Using rev-vdW-DF2 in VASP 6.6.1, candidates from 10 crystals of two elements are calculated in turn to find an effective hole mass of 1.170 mₑ, within 0.060 mₑ. Band gap of each candidate, from earlier calculations:

| candidate | band gap (eV) |
|---|---|
| AlSe (P-6m2) | 1.2 |
| Ge2O3 (Cmcm) | 2.3 |
| GaTe (C2/m) | 0.7 |
| MoS3 (Pnma) | 0.6 |
| GaSe (R3m) | 0.6 |
| SI (Aea2) | 0.9 |
| GeO (Cmce) | 1.8 |
| BrF3 (Cmc2_1) | 2.0 |
| HfS3 (P2_1/m) | 1.0 |
| MgCl2 (CdI2 type) | 5.4 |

Earlier results for crystals of two elements show that those with a larger band gap mostly have a larger effective hole mass. This guides the choice.

A first calculation for MoS3 gives 0.949 mₑ. Since the value is too low, AlSe is tried next for its larger band gap of 1.2 eV. It gives 0.397 mₑ. Against the rule of thumb, AlSe moved the result away from the target. So the band gap is not the only factor. Searching on. To raise the result, the next crystal has a larger band gap: Ge2O3, at 2.3 eV. Its calculation gives 1.701 mₑ. Linear estimate from the last two results: a band gap of about 1.9 eV. Next is GeO (1.8 eV), the closest left, with 1.167 mₑ. The search ends here, with this crystal as the answer.